### Finding the biaxial strain in the (001) plane that gives Zr3Ti4NbSi8 (Pmm2) its wanted volume per atom

At which biaxial strain in the (001) plane does the volume per atom of Zr3Ti4NbSi8 (Pmm2) reach 16.176 Å³, within 0.010 Å³? Calculations with PBE in VASP answer this. Only the settings -1.6, -0.8, 0, +0.8 and +1.6 % are available for a run, and the search stays within them.

Starting at 0 %, we find 16.087 Å³. The current result is too low. Since stretching a crystal usually gives it more volume, the next run moves to +0.8 %, which gives 16.177 Å³.

The search ends here, since the result matches 16.176 Å³ within the tolerance. Exactly 16.176 Å³ would correspond to about +0.791 %, interpolating between the runs.